At which biaxial strain in the (010) plane does the volume per atom of WMoSi2Ge2 (Cm) come to 14.461 Å³, within 0.020 Å³? We answer this with SevenNet-l3i5 calculations in SevenNet. Runs are available at -3, -2, -1 and 0 % and at no other setting.

Our first run uses -3 % and returns 14.183 Å³.

The value so far is too low. Since stretching a crystal usually gives it more volume, the search moves to -1 %, which gives 14.450 Å³. This falls inside the tolerance, and no further run is needed.